### Lattice parameter a of Zr3Hf2O10 (R-3m) and the pressure required for a given value

The lattice parameter a of Zr3Hf2O10 (R-3m) is to be brought to 3.607 Å, within 0.002 Å, by adjusting the pressure. Each run is a PBE calculation in SIESTA. Results can be obtained at 0, 2, 4, 6 and 8 GPa and at no other setting.

A first run at 0 GPa gives 3.617 Å. Given that pressure usually shortens the lattice parameters, a value that is too high points towards 2 GPa. The run at that setting gives 3.606 Å.

That result lies within the tolerance, and the search is complete. An interpolation between the runs places the exact value of 3.607 Å at about 1.82 GPa.